### The share of Zn replaced by Cd at which MgZn4O5 (Cm) reaches a given lattice parameter b

At what share of Zn replaced by Cd does the lattice parameter b of MgZn4O5 (Cm) come to 3.23 Å, within 0.01 Å? This is answered by calculations with PBEsol, carried out in VASP. Within this data set, results can only be looked up at 0, 25, 50, 75 and 100 %.

Starting at 75 %, the calculation gives 3.41 Å.
The result lies above the target. To learn which way to go, a second run is made at 100 %, giving 3.49 Å.
Drawing a straight line through the last two results puts the target near 19 %. The closest setting that can be used is 25 %, and it gives 3.29 Å.
Following a straight line through the two most recent runs, the target would be met at roughly 3 %. At 0 %, the nearest setting, the result is 3.23 Å.
The target is met at 0 %, with a result of 3.23 Å. This took four runs.